The aim is to find, among 8 crystals that contain aluminium, a crystal whose effective electron mass is 0.346 mₑ to within 0.006 mₑ. The effective electron mass was computed with BLYP in VASP 6.6.1, one candidate at a time. We did not relax the structures again. They had already been relaxed with PBEsol. The following table lists the minimum direct gap of each candidate, taken from earlier calculations.

| candidate | structure | minimum direct gap (eV) |
|---|---|---|
| ScZn2Al3O8 | R-3m | 3.870 |
| AlInCdO4 | R3m | 1.292 |
| Y3AlO6 | R3 | 4.932 |
| Zn2Al3InO8 | R-3m | 3.166 |
| AlIn3O6 | R3 | 2.084 |
| Al5Ga2As7 | C2 | 1.475 |
| Zn2Al3GaO8 | R-3m | 3.825 |
| Al5AsP4 | R3m | 2.441 |

For crystals that contain aluminium, earlier results indicate that the effective electron mass is mostly larger where the minimum direct gap is larger. The choice of candidates follows this trend.

For the first candidate, Y3AlO6, the calculation yields an effective electron mass of 0.652 mₑ.

The value lies above the target. A crystal with a smaller minimum direct gap is therefore next: Al5AsP4, whose minimum direct gap is 2.441 eV. It gives 0.346 mₑ.

This crystal is the one we were looking for, and the search ends here.